## Search across crystals of space group Amm2 for a given maximum zone-centre phonon frequency without LO shift

The aim is to find, among 12 crystals of space group Amm2, one with a maximum zone-centre phonon frequency without LO shift of 332.8 cm⁻¹ within 20.0 cm⁻¹. Candidates are calculated one by one using GFN1-xTB in tblite 0.8.0. Each candidate's volume per atom has already been calculated. The values are summarised in the table below.

<table>
<tr><th>candidate</th><th>volume per atom (Å³)</th></tr>
<tr><td>Ga4SbAs2P</td><td>24.811</td></tr>
<tr><td>ZrTi7N4</td><td>12.416</td></tr>
<tr><td>SiGe</td><td>23.071</td></tr>
<tr><td>Ti3MoCN3</td><td>9.353</td></tr>
<tr><td>Si7Sn</td><td>22.972</td></tr>
<tr><td>Ga3AlAs4</td><td>23.399</td></tr>
<tr><td>Ge15C</td><td>22.720</td></tr>
<tr><td>AlGa3SbP3</td><td>23.349</td></tr>
<tr><td>HfSi3C4</td><td>12.457</td></tr>
<tr><td>In4SbAsP2</td><td>28.646</td></tr>
<tr><td>B4AsP3</td><td>12.253</td></tr>
<tr><td>Ge5C3</td><td>15.709</td></tr>
</table>

Earlier results for crystals of space group Amm2 show that those with a larger volume per atom mostly have a lower maximum zone-centre phonon frequency without LO shift, and this guides the choice of the next candidate.

The search starts with Ti3MoCN3. Its maximum zone-centre phonon frequency without LO shift comes out at 552.4 cm⁻¹.

As the value exceeds the target, a crystal with a larger volume per atom is chosen next. This is Ge5C3, at 15.709 Å³, and the result is 628.9 cm⁻¹.

Against the rule of thumb, Ge5C3 takes the value further from the target. Clearly the volume per atom is not all that matters, and the search goes on. Since the value is too high, Ga4SbAs2P is tried next because of its larger volume per atom of 24.811 Å³. Its result is 283.7 cm⁻¹.

From the last two results, a linear estimate places the target at about 23.516 Å³ in volume per atom. Among those left, Ga3AlAs4 is nearest, with 23.399 Å³, and returns 317.1 cm⁻¹.

That matches the target within the tolerance, and the search stops.